We searched 13 crystals of space group I4/mmm that contain tin for a volume per atom of 19.31 Å³ within 0.50 Å³, calculating one candidate at a time with PBEsol in the unnamed plane-wave code. The known mean atomic mass of each candidate:

| candidate | mean atomic mass (u) |
|---|---|
| LaScSn | 100.86 |
| Ni4Sn2BiSb | 100.37 |
| Ni3Sn | 73.70 |
| Ge2SnO3 | 51.99 |
| HgSnPb2Te4 | 155.51 |
| HoRu2Sn2 | 120.90 |
| Zn2Sn3O5 | 56.69 |
| Al3Sn | 49.91 |
| InCo4Sn2Sb | 88.72 |
| MoSn2 | 111.12 |
| HgSn2Te2Se | 128.70 |
| NiAuSn | 124.79 |
| HoOs2Sn2 | 156.56 |

The choice is guided by earlier results for crystals of space group I4/mmm that contain tin: where the mean atomic mass is higher, the volume per atom is mostly larger. The first candidate is Ni3Sn, with a volume per atom of 12.44 Å³. Below the target, hence HoRu2Sn2 next, whose mean atomic mass of 120.90 u is higher. Result: 21.11 Å³. A straight line through the last two results puts the target at a mean atomic mass of about 111.10 u. Closest among those left is MoSn2 (111.12 u), which gives 19.11 Å³. The target, 19.31 Å³, is met within tolerance, so the search ends with this crystal after three runs.